# Which of the films that contain indium has the wanted ionisation energy

Our goal is an ionisation energy of 5.416 eV, within 0.080 eV, among 13 films that contain indium. We run HSE06 in the unnamed plane-wave code on one candidate at a time. The crystal structures had been relaxed with PBE before these calculations. Here are the band gaps of the candidates, all from earlier calculations.

```
candidate          crystal structure    film  band gap (eV)
Y2Sc2InN5(100)                  C2/m   9.6 Å            0.2
AlInO3(11-20)                    R3c   7.8 Å            3.2
GaIn3N4(010)                      Cm   8.7 Å            1.4
InN(10-10)                  wurtzite   9.3 Å            1.0
ScInN2(110)                   P4/mmm   9.2 Å            0.8
In2WO6(001)                 P4_2/mnm  14.5 Å            2.7
In4CdAs4S(11-20)                 R3m   8.7 Å            1.5
In2AsP(11-20)                    R3m   4.3 Å            2.3
GaIn4As5(100)                   Imm2   8.6 Å            1.4
Y3In2N5(11-20)                  R-3m   3.4 Å            1.4
YScInN3(11-20)                  P3m1   5.0 Å            1.1
Al3GaInAs5(11-20)                R3m   4.1 Å            2.5
AlInCu2O4(11-20)               P-3m1   6.2 Å            1.7
```

We can use a trend from earlier results here. For films that contain indium, those with a larger band gap mostly also have a higher ionisation energy.

We start with In2AsP(11-20), which gives 5.669 eV.

We are above the target. The next crystal, AlInCu2O4(11-20), has a smaller band gap (1.7 eV) and gives 5.447 eV.

This is the one we were looking for, found after two runs.